# In-plane stress of MoP (NiAs type) as a function of biaxial strain in the (0001) plane

To find the biaxial strain in the (0001) plane that gives MoP (NiAs type) an in-plane stress of −3.357 GPa (within 0.800 GPa), we ran a series of LDA calculations in CP2K 2026.2. Keep in mind that the calculations are available at -2, -1, +1 and +2 % and at no other settings.

We start at +2 %. This gives 7.099 GPa. The current value is too high, and more stretching needs more tensile stress. This points to +1 % as the next setting. The run gives 3.572 GPa. A straight line through the last two runs reaches the target at about −1.0 %. The nearest available setting is −1 %, which gives −3.914 GPa. This run, at −1 %, gives −3.914 GPa and meets the target. We stop here after three runs.